We run CP2K 2026.2 with PBEsol on Ge5SnN8 (Pm) and change the biaxial strain in the (100) plane until the band gap lands on 1.25 eV, within 0.01 eV. The geometry comes from another method: we relax each crystal structure with PBE before computing anything else. The settings we can actually compute are -1, -0.5, 0, +0.5 and +1 %, and that is the full list.

We start at 0 % and get 1.31 eV.

That is too high, and one run doesn't tell us which way to go, so we try -1 % next, which gives 1.38 eV.

A straight line through our last two results says about +0.86 %. We pick +1 %, the setting nearest to it, and get 1.18 eV.

We take a linear estimate through the last two runs: about +0.30 %. The nearest available setting, +0.5 %, gives 1.25 eV.

That falls inside the tolerance around the target, and we are done after four runs.